# Solution sheet: share of Be replaced by Hf and the lattice parameter c of Be (hcp)

At which share of Be replaced by Hf does the lattice parameter c of Be (hcp) reach 3.520 Å, within 0.060 Å? Calculations with PET-OMAD-S in UPET 0.3.1 answer this. Runs are possible only at 0, 12.5, 50, 75 and 100 %.

The first run is at 50 %. It gives 4.375 Å. The value is above the target. The direction is not yet known. A second run at 12.5 % gives 3.690 Å. The last two runs give a straight line. It reaches the target at about 3 %. We run at 0 %, the nearest setting, and get 3.551 Å. The value lies within the tolerance, so we stop.